A worked search through crystals of space group P-3m1 that contain iridium for a given longitudinal speed of sound

The task is to find which of 9 crystals of space group P-3m1 that contain iridium has a longitudinal speed of sound of 6.076 km/s, within 0.070 km/s. For this, the longitudinal speed of sound of one candidate after another is calculated with PET-OMAD-S, using UPET 0.3.1.

The table below gives the volume per atom for each candidate, as obtained in earlier calculations.

| candidate | volume per atom (Å³) |
|---|---|
| Al3Co2Ir | 12.05 |
| Ir3Si2 | 14.02 |
| Sc3AgIr2 | 17.02 |
| Al3CoIr2 | 12.77 |
| Y3AgIr2 | 20.30 |
| Y3Ag2Ir | 21.43 |
| IrRu | 13.66 |
| Sc3Ag2Ir | 18.01 |
| Cu2Ir | 12.51 |

The choice of candidates can be guided by earlier results for crystals of space group P-3m1 that contain iridium. In those, the longitudinal speed of sound was mostly lower when the volume per atom was larger.

First, Sc3Ag2Ir is calculated, and a value of 4.507 km/s is found. This result is too low, so a crystal with a smaller volume per atom is chosen next: Al3Co2Ir, whose volume per atom is 12.05 Å³. It gives 6.065 km/s. This result lies within the tolerance, and the search among the crystals is stopped here after two runs.